For BaSnO3 (cubic perovskite), the question was which shear strain between [110] and [001] would bring the minimum optical phonon frequency to 130.02 cm⁻¹, within 0.50 cm⁻¹. Runs with rigid-ion Morse in LAMMPS 22 Jul 2025 were made to settle it. Calculations were limited to the settings 0, +1.5, +3 and +4.5 %.

Starting at 0 %, we found 140.40 cm⁻¹. With the first run at the end of the available range and its result too high, every remaining candidate lay on one side. We took +3 % next and obtained 133.50 cm⁻¹. From the last two runs, a linear estimate put the target at about +4.5 %. The nearest setting we could use was +4.5 %. It gave 129.94 cm⁻¹. The result was close enough to 130.02 cm⁻¹, within the tolerance, and the search stopped here.